The task is to find, among 9 crystals that contain beryllium, a crystal with a volume per atom of 11.119 Å³, to within 0.700 Å³. Each candidate is calculated separately with LDA in Quantum ESPRESSO. For guidance we use the mean atomic mass, which is known for all candidates:

| candidate | mean atomic mass (u) |
|---|---|
| Be2AlRh3 (P-3m1) | 59.0 |
| ZrBe5 (P6/mmm) | 22.7 |
| LiBeAs (P4/nmm) | 30.3 |
| ZrHfBe10 (P6/mmm) | 30.0 |
| CaBe3O8 (R-3) | 16.3 |
| Zn2BeTeSe2 (P3m1) | 70.9 |
| BeH2 (rutile) | 3.7 |
| BaBeTe2 (P3m1) | 100.4 |
| Be3CdTe4 (P-43m) | 81.2 |

The search is guided by earlier results for crystals that contain beryllium: where the mean atomic mass is higher, the volume per atom is mostly larger too.

The first candidate is BaBeTe2. Its volume per atom comes out as 33.831 Å³. This is too high, so the next candidate has a lower mean atomic mass: ZrBe5, with 22.7 u. It gives 9.917 Å³. The last two results, joined by a straight line, point to a mean atomic mass near 26.6 u. Running ZrHfBe10, whose mean atomic mass of 30.0 u is the nearest among those left, gives 9.794 Å³. The rule of thumb fails for ZrHfBe10, whose result moved away from the target. Since the mean atomic mass is not the only factor, we keep searching. Since the value is below the target, the next choice is Be2AlRh3, whose mean atomic mass is higher at 59.0 u. The result is 11.155 Å³. This crystal is the one that was looked for, and the search ends.